Search over thickness of a film with (001) faces for a target electron affinity of AgCl (rock salt)

This search looked for the thickness of a film with (001) faces that brought the electron affinity of AgCl (rock salt) to 3.829 eV, within 0.005 eV, using PBE0@PBE calculations in GPAW 26.7.0. The structures used here had first been relaxed with PBE. The settings open to the runs were limited to 5.6, 8.4, 11.2 and 14 Å.

A first run was made at 8.4 Å, giving 3.751 eV.

The value fell short of the target, and one run alone gave no direction. A run at 11.2 Å followed and gave 3.831 eV.

The result matched the target of 3.829 eV within the tolerance, and no further runs were made.